### Finding the biaxial strain in the (010) plane that gives Zn2NiCu (Pmmm) a target in-plane stress

At which biaxial strain in the (010) plane does the in-plane stress of Zn2NiCu (Pmmm) reach -0.74 GPa, within 0.20 GPa? We answer this with PET-OMat-S calculations in UPET. The available settings are -2.4, -1.2, +1.2 and +2.4 %, and no others can be used for a run.

We begin with +2.4 %, which gives 1.30 GPa.

So far the result is too high. We know that more stretching needs more tensile stress, and this tells us which side to move to. The next setting is +1.2 %, and it gives 0.92 GPa.

We moved in the right direction, just not far enough. The next run, at -2.4 %, gives -2.00 GPa.

From the last two runs, a straight line suggests -0.8 %. We take the nearest available setting, -1.2 %, and obtain -0.70 GPa.

This matches the target of -0.74 GPa within the tolerance, so the search stops after four runs.

For reference, all of these runs are collected here in the order they were carried out.

\begin{tabular}{lr}
\hline
strain (\%) & in-plane stress (GPa) \\
\hline
2.4 & 1.30 \\
1.2 & 0.92 \\
-2.4 & -2.00 \\
-1.2 & -0.70 \\
\hline
\end{tabular}